# The maximum atomic spin moment of crystals that contain manganese and the choice of a candidate

Which of 10 crystals that contain manganese has a maximum atomic spin moment of 3.75 μB, within 0.10 μB? The maximum atomic spin moment is calculated with LDA (VWN) in FLEUR for one candidate at a time. The geometries come from an earlier relaxation with PBEsol.

Earlier calculations give the density of states near the Fermi level of each candidate, as listed below.

| candidate | DOS within 0.2 eV of the Fermi level (states/eV per atom) |
|---|---|
| Mn3Pt (Cu3Au type) | 1.42 |
| MnPt (P4/mmm) | 0.77 |
| MnCoRuSi (F-43m) | 0.56 |
| MnFe3 (P2/m) | 1.17 |
| MnCo2Ni5 (Cmmm) | 1.30 |
| MnFeCoNi (Pmmm) | 2.13 |
| MnFe2 (CdI2 type) | 1.64 |
| MnAu (CsCl type) | 0.71 |
| MnMoSeS (P3m1) | 0.76 |
| MnZn (CsCl type) | 0.61 |

Among crystals that contain manganese, a higher density of states near the Fermi level has mostly gone together with a smaller maximum atomic spin moment in earlier results, and the choice of candidates follows this trend. The calculation for the first candidate, MnCo2Ni5, yields 2.57 μB. Too low a result calls for a lower density of states near the Fermi level. The choice falls on MnPt, whose density of states near the Fermi level is 0.77 states/eV per atom, and it gives 3.64 μB. A linear estimate from the last two results places the target near a density of states near the Fermi level of 0.72 states/eV per atom. The closest remaining candidate is MnAu, at 0.71 states/eV per atom, which yields 3.76 μB. This crystal is therefore the one sought, and the search ends.